Finding the biaxial strain in the (0001) plane that gives AlBiO3 (R3m) a chosen mean nearest-neighbour distance

At which biaxial strain in the (0001) plane does AlBiO3 (R3m) reach a mean nearest-neighbour distance of 1.9624 Å, within 0.0004 Å? We answer this with LDA calculations in SIESTA 5.4.2. Only the settings 0, +0.5, +1 and +1.5 % are available for runs.

First, at +1 %: 1.9597 Å.

The value so far is too low. Since stretching a crystal usually moves its atoms apart, the next run uses +1.5 %, which gives 1.9626 Å. Since this falls within the tolerance, no further run is needed.